I have 10 films with (10-10) faces to choose from, and I want one with a surface energy of 3.596 J/m² within 0.070 J/m². I compute the surface energy for one candidate at a time, with SevenNet-0 in SevenNet.

Here are the known values of the mean nearest-neighbour distance for the candidates, taken from earlier calculations.

| candidate | crystal structure | film | mean nearest-neighbour distance (Å) |
|---|---|---|---|
| CoCu(10-10) | NiAs type | 8.6 Å | 2.43 |
| HfMnGe(10-10) | P-62m | 17.0 Å | 2.56 |
| TiReSi(10-10) | P-62m | 19.7 Å | 2.52 |
| FeNi(10-10) | R-3m | 5.0 Å | 2.47 |
| LiC6(10-10) | P6/mmm | 3.7 Å | 1.46 |
| CrPdSb2(10-10) | P-3m1 | 10.6 Å | 2.71 |
| Zr2NbN3(10-10) | P-3m1 | 11.0 Å | 2.18 |
| CdPb2SeS2(10-10) | P-3m1 | 7.1 Å | 2.68 |
| NiCu(10-10) | R-3m | 5.1 Å | 2.43 |
| CoNi(10-10) | R-3m | 4.2 Å | 2.38 |

For films with (10-10) faces, the surface energy is mostly lower where the mean nearest-neighbour distance is larger, according to earlier results. This guided my choice.

Starting with CoCu(10-10), I get 1.639 J/m² for the surface energy. The value is below the target. I therefore chose LiC6(10-10), with its smaller mean nearest-neighbour distance of 1.46 Å, and got 3.600 J/m². With this result, I have found the crystal I was looking for, after two runs.